The question is which pressure brings the lattice parameter b of SbAs3 (Pm) to 3.913 Å within 0.001 Å. I calculate this with PBEsol in the unnamed plane-wave code. Runs were possible only at 0, 0.5, 1 and 2 GPa, so the answer is limited to these settings.

At 0 GPa, the first result is 3.922 Å. Because pressure usually shortens the lattice parameters and the current value is too high, the next setting to try is 1 GPa. It gives 3.905 Å. The last two runs, joined by a straight line, point to about 0.53 GPa. I take 0.5 GPa as the nearest setting and obtain 3.913 Å. With this, the search is done. The result is within the tolerance, and it took three runs.

For reference, here are all of these runs in the order in which I carried them out.

```
pressure (GPa)  b (Å)
0               3.922
1               3.905
0.5             3.913
```